Finding a crystal with a given surface energy among films with (11-20) faces

This search covers 8 films with (11-20) faces. The target surface energy is 0.618 J/m², with a tolerance of 0.080 J/m². One candidate at a time is calculated with MACE-MPA-0, using MACE.

The mean nearest-neighbour distance of every candidate is known from earlier calculations. It is shown below.

| candidate | crystal structure | film | mean nearest-neighbour distance (Å) |
|---|---|---|---|
| GaInSb2(11-20) | R3m | 6.8 Å | 2.7091 |
| ZrVC2(11-20) | R-3m | 6.2 Å | 2.0400 |
| Si3C(11-20) | R3m | 5.1 Å | 1.9869 |
| Ge3Sn2C(11-20) | P3m1 | 7.9 Å | 2.2868 |
| In2CS(11-20) | P3m1 | 5.7 Å | 2.2540 |
| TaNbC2(11-20) | R-3m | 9.4 Å | 2.1686 |
| Na4HgP2(11-20) | R-3m | 5.0 Å | 2.6313 |
| Cs2O(11-20) | R-3m | 4.2 Å | 2.6950 |

We use a rule from earlier results for films with (11-20) faces. In these crystals, the surface energy mostly falls as the mean nearest-neighbour distance rises. So a larger mean nearest-neighbour distance points to a lower surface energy. The search begins with GaInSb2(11-20), which gives 0.392 J/m². This is below the target. A smaller mean nearest-neighbour distance should help. Na4HgP2(11-20) has a mean nearest-neighbour distance of 2.6313 Å, and its result is 0.372 J/m². The value for Na4HgP2(11-20) went away from the target. This contradicts the rule of thumb. The mean nearest-neighbour distance is only part of the picture. The search goes on from here. Since the result is too low, the next candidate has a smaller mean nearest-neighbour distance. It is Ge3Sn2C(11-20), whose mean nearest-neighbour distance is 2.2868 Å. The calculation gives 0.589 J/m². This value is close enough to 0.618 J/m². The search is complete after three runs.